Among 11 crystals that contain gallium, the search is for a crystal with a band gap of 1.71 eV, within 0.03 eV, and the candidates are taken one by one and calculated with PBEsol using VASP. The formation energy of each candidate, known from earlier calculations, is listed in the following table.

| candidate | structure | formation energy (eV/atom) |
|---|---|---|
| ScGaIn2Te6 | P-6m2 | -0.3019 |
| YAl2GaN4 | I4/mmm | -0.9464 |
| AlGa2InAs4 | P-42m | -0.2989 |
| Ga3In4AsP6 | R3m | -0.2406 |
| GaAgTeSe | Fmmm | -0.1568 |
| AlGa5Sb6 | Cm | -0.1179 |
| Al2Ga2Sb3As | R3m | -0.1387 |
| GaIn2P3 | I-4m2 | -0.2470 |
| GaInSbP | Pmm2 | -0.1231 |
| AlGaIn6Sb6P2 | Imm2 | -0.0873 |
| Ga3In2B3N8 | Pm | -0.3025 |

For crystals that contain gallium, earlier results indicate that a higher formation energy mostly comes with a smaller band gap. This relation is used to direct the search.

The first crystal calculated is AlGa5Sb6, which gives 0.16 eV. Because the value is below the target, YAl2GaN4 is tried next, since its formation energy of -0.9464 eV/atom is lower. It returns 1.70 eV. The search therefore ends with this crystal, which matches the target of 1.71 eV after two runs.